We search 9 crystals of space group P-3m1 that contain nitrogen for a density of states near the Fermi level of 0.365 states/eV per atom, within 0.003 states/eV per atom, calculating one candidate after another with optB88-vdW in CP2K. The crystal structures were relaxed beforehand with PBE, a different method from the one used here. This table gives the known mean atomic mass for every candidate.

```
candidate  mean atomic mass (u)
Ti2NbCN2                   38.1
Hf2NbN3                    82.0
ZrHf2CN2                   81.4
Ti2CN                      30.4
TaMoN2                     76.2
Zr2NbN3                    52.9
Ti2NbN3                    38.4
WMo3N4                     66.0
Ti3CN2                     30.6
```

For crystals of space group P-3m1 that contain nitrogen, earlier results point to a pattern: when the mean atomic mass is higher, the density of states near the Fermi level is mostly lower. We choose candidates with that in mind. For Ti2CN, the first candidate, the density of states near the Fermi level is 0.422 states/eV per atom. That is too high, so the next pick has a higher mean atomic mass: Zr2NbN3, at 52.9 u. It gives 0.367 states/eV per atom. This is the crystal we were after, found after two runs.